The goal is a maximum zone-centre phonon frequency without LO shift of 419 cm⁻¹, within 2 cm⁻¹, for WS3 (ReO3 type). The setting to adjust is the biaxial strain in the (111) plane, and each run uses PBEsol in GPAW. Runs can only be set up at the following settings: -2.4, -1.2, 0, +1.2 and +2.4 %.

We start at 0 % and obtain 379 cm⁻¹. With the result below the target and only one run done, the direction is unclear. A run at +1.2 % gives 374 cm⁻¹.

The last step went the wrong way, so the next run is at -1.2 %, on the other side. It gives 400 cm⁻¹. Drawing a straight line through the last two results gives an estimate of about -3.0 %. We run at -2.4 %, the nearest available setting, and get 420 cm⁻¹. That is close enough to 419 cm⁻¹ to lie within the tolerance, so the search stops after four runs.